At what biaxial strain in the (0001) plane does the minimum direct gap of Ca2AuBrO2 (R-3m) come to 4.978 eV, within 0.010 eV? This is settled by calculations with the unnamed plane-wave code using DD-RSH-CAM. The structures had been optimised beforehand with r2SCAN, a different method from that of the present calculations. In practice this question can only be addressed at -4.5, -3, -1.5 and 0 %, since these are the only settings at which runs are possible.

At 0 %, the initial calculation yields 5.050 eV. A value that is too high at the very end of the range leaves only the settings on one side to be tried, and the search accordingly moved to -3 %, where the result was 4.917 eV. Linear estimation from the two most recent results places the target near -1.6 %. The closest setting on offer is -1.5 %, where the result is 4.984 eV. The result is therefore close enough to the target, and the search concluded after three runs.